## Screening crystals that contain titanium for a target formation energy

This search covers 9 crystals that contain titanium. We seek a formation energy of -0.60 eV/atom within 0.09 eV/atom. Each candidate is calculated in turn with LDA in VASP.

Known values of volume per atom from earlier calculations:

| candidate | volume per atom (Å³) |
|---|---|
| HfTiPt2O6 (R3) | 11.370 |
| TiSnO4 (I4_1md) | 11.097 |
| TiZn6W (P4/mmm) | 13.564 |
| HfTiPd2O6 (R3) | 11.151 |
| HfTi2C2N (I4mm) | 10.357 |
| TiAl2Mo3C2 (P3m1) | 12.879 |
| TiVSi2 (Pmm2) | 13.400 |
| ScTiO3 (R3c) | 10.567 |
| TiSi (Cmmm) | 13.813 |

The choice follows a trend from earlier results for crystals that contain titanium: where the volume per atom is larger, the formation energy is mostly higher. For ScTiO3, the first candidate, the formation energy is -3.60 eV/atom. Since the value is too low, we try TiSi. Its volume per atom of 13.813 Å³ is larger. The result is -0.63 eV/atom. It meets the target within the tolerance. The search ends after two runs.